This section records a search for the shear strain between [0001] and [1-100] that brings the minimum direct gap of GaN (wurtzite) to 1.70 eV, with a tolerance of 0.01 eV. All runs use BEEF-vdW in VASP 6.6.1. Calculations are available only at the following settings: 0, +1.5, +3 and +4.5 %.

At +3 %, the first run yields 1.66 eV.

This is too low, and one run does not show which way to move, so a second run is made at +4.5 %. It gives 1.61 eV.

A linear estimate based on the last two runs gives about +1.8 %. Taking the nearest available setting, +1.5 %, the result is 1.70 eV.

That is close enough to 1.70 eV, and no further runs are made. In total three runs were needed.